The task is to find, among 13 crystals that contain indium, one whose band gap is 1.78 eV to within 0.07 eV. Each candidate is calculated separately with PBEsol+D3(BJ) in GPAW. Before these calculations, the structures had been relaxed with r2SCAN.

For all candidates, the mean atomic mass is known in advance:

| candidate | mean atomic mass (u) |
|---|---|
| Al2InP3 (P3m1) | 43.62 |
| AlIn3Sb2P2 (C2) | 84.61 |
| GaInAsP (Cm) | 72.61 |
| InP (wurtzite) | 72.90 |
| GaIn3Te4 (Pmmm) | 115.57 |
| GaInSe3 (P6_3/mmc) | 84.29 |
| Al2InAsP2 (Imm2) | 50.94 |
| AlIn2SbAs2 (P3m1) | 88.04 |
| AlIn2P3 (Cc) | 58.26 |
| AlInO3 (C2/m) | 37.96 |
| In5SbAs4 (Imm2) | 99.55 |
| GaInSbP (P3m1) | 84.32 |
| AlGa4InN6 (P3) | 42.06 |

For crystals that contain indium, earlier results show that mean atomic mass and band gap mostly move in opposite directions: a higher mean atomic mass usually means a smaller band gap. The choice follows from this.

The search starts with In5SbAs4, which gives 0.00 eV. This is too low, so the next candidate should have a lower mean atomic mass: Al2InP3, with 43.62 u. It gives 1.21 eV. The result is below the target. We therefore turn to a crystal with a lower mean atomic mass, namely AlInO3 (37.96 u), and obtain 2.34 eV. A straight line through the last two results puts the target at a mean atomic mass of about 40.76 u. Among the remaining candidates, AlGa4InN6 comes nearest, with 42.06 u, and gives 1.80 eV. This is the crystal we were looking for, so the search ends here.